Target: a mean nearest-neighbour distance of 2.1768 Å (tolerance 0.0006 Å) for Ge3C (P6_3mc), adjusted through the biaxial strain in the (0001) plane. Method: GFN1-xTB, tblite. The computed settings are restricted to 0, +0.75, +1.5 and +2.25 %.

Starting at 0 %, the calculation gives 2.1729 Å.

It is known that stretching a crystal usually moves its atoms apart. As the value so far is too low, the next run used +0.75 % and yielded 2.1767 Å. The deviation from the target of 2.1768 Å is within the tolerance, and the search ends after two runs.